Which biaxial strain in the (010) plane brings the band gap of Bi2SeO5 (Aem2) to 3.53 eV, within 0.01 eV? The answer is sought with r2SCAN+D3(BJ) in VASP. Calculations are available only at the following settings: 0, +1.5, +3 and +4.5 %.

Starting at 0 %, the run gives 3.38 eV. Starting at an extreme setting gave a value below the target. The remaining candidates therefore all lie on one side, and +3 % is tried next. The result is 3.53 eV. Here the result meets the tolerance, and the search ends.